At what volume per atom does Au (bcc) reach a pressure of -8.8 GPa, to within 0.9 GPa? Calculations with RPBE in VASP can settle this. The choice is limited to 10.441, 16.33, 17.073, 18.208, 18.557, 20.042 and 20.784 Å³, so any answer has to be one of those.

I started at 16.33 Å³, which gives 22.3 GPa. At this point the result is too high. The physics helps here: a smaller volume means a higher pressure. So 18.208 Å³ is the sensible next step, and it returns 2.7 GPa. Right direction, not far enough yet. The run at 20.042 Å³ gives -7.1 GPa. The direction was right, but the change was too small. Going further, to 20.784 Å³, gives -9.4 GPa. That meets the target within the tolerance, and the search ends here.